The question is which biaxial strain in the (11-20) plane gives K2TaNbO6 (R3m) a minimum direct gap of 1.90 eV, to within 0.02 eV. I answered it with LDA calculations in SIESTA 5.4.2. Runs are only available at -4.5, -3, -1.5 and 0 %.

First run at 0 %, result 1.69 eV. Since the starting run used an extreme setting and fell short, everything left lies on one side of it. -3 % is next and gives 1.83 eV. A straight line through the last two runs reaches the target at about -4.5 %. The nearest available setting is -4.5 %, which gives 1.94 eV. So the search ends without a match. Between neighbouring settings -4.5 % and -3 % the result passes 1.90 eV, but neither is close enough. Best is -4.5 %, giving 1.94 eV. Interpolating linearly, 1.90 eV would be reached at about -4.0 %.

All runs, in the order they were made:

| strain (%) | minimum direct gap (eV) |
|---|---|
| 0 | 1.69 |
| -3 | 1.83 |
| -4.5 | 1.94 |